This study seeks the pressure that brings the mean nearest-neighbour distance of Zn3Cd3SeS5 (Pmm2) to 2.495 Å, within 0.004 Å, by means of PBEsol calculations with the unnamed plane-wave code. The set of settings at which runs were possible comprises 0, 4, 8 and 12 GPa and no others.

At 0 GPa, the first result is 2.551 Å.

The value obtained so far is too high. Since pressure usually brings the atoms closer together, the next run used 4 GPa, which gave 2.520 Å.

A linear estimate based on the last two runs places the target near 7.2 GPa. The closest available setting is 8 GPa, which yields 2.493 Å.

This falls within the tolerance, and the search is accordingly concluded.